At which shear strain between [0001] and [11-20] does the mean nearest-neighbour distance of ScAlGaN3 (P3m1) reach 2.095 Å, within 0.002 Å? We answer this with LDA calculations in SIESTA 5.4.2. Only the settings 0, +1.8, +3.6 and +5.4 % can be used.

A first calculation at +1.8 % yields 2.080 Å. The value is below the target. To find the direction, we run at +5.4 % and get 2.051 Å. Drawing a straight line through the last two results gives about -0.1 %. At 0 %, the nearest setting, the result is 2.094 Å. The target is met within the tolerance, and the search is complete.